The task is to find the biaxial strain in the (0001) plane at which Ti3Co3SiGe2 (P-62m) has a volume per atom of 12.92 Å³, to within 0.01 Å³. The answer is sought through PBEsol calculations in VASP. Calculations are available at the following settings only: -1, -0.5, 0, +0.5 and +1 %.

A first run at 0 % gives 13.04 Å³.

The search has so far produced a value that is too high. Because stretching a crystal usually gives it more volume, it proceeds to -0.5 %, where the result is 12.98 Å³.

Linear estimation from the last two runs suggests -1.00 %. Taking the nearest available setting, -1 %, one obtains 12.91 Å³.

That result lies within the tolerance, and the search is complete.